Among 11 crystals of space group P3m1, one with a maximum zone-centre phonon frequency without LO shift of 656.7 cm⁻¹ is sought. The tolerance is 20.0 cm⁻¹. Candidates are calculated one after the other with LDA in GPAW 26.7.0.

For each candidate, the bulk modulus is known from previous calculations. The table collects these values.

```
candidate  bulk modulus (GPa)
GaInBiAs                 53.2
GaInP2                   79.8
Be2BiI                   29.4
ScAlGaN3                255.5
YScAlN3                 216.9
GaAlAs2                  76.0
Al2PN                   122.9
HfSeS                    39.5
ZrPI                     35.2
B2PN                    231.5
Al6SbAs5                 71.7
```

The candidates are crystals of space group P3m1. For such crystals of space group P3m1, earlier results link a higher bulk modulus with a higher maximum zone-centre phonon frequency without LO shift in most cases. The choice relies on this link. First candidate: ZrPI. The calculation gives 325.4 cm⁻¹. The value falls short. A higher bulk modulus should help. Al2PN has 122.9 GPa and gives 659.1 cm⁻¹. The match is found. The search ends here, after two runs.